LDA calculations in SIESTA are used to find the pressure at which Hf3Nb2N5 (R-3m) has a density of 12.242 g/cm³, to within 0.020 g/cm³. Runs are limited to 0, 3, 6 and 12 GPa.

At 0 GPa the calculation gives 12.120 g/cm³. So far the result is too low. Because pressure raises the density, the search moves to 6 GPa. The result there is 12.341 g/cm³.

A straight line through the last two runs reaches the target at about 3.3 GPa. Nearest available setting: 3 GPa, giving 12.231 g/cm³. That is near enough to 12.242 g/cm³, so the search ends after three runs.

Runs, in the order made:

| pressure (GPa) | density (g/cm³) |
|---|---|
| 0 | 12.120 |
| 6 | 12.341 |
| 3 | 12.231 |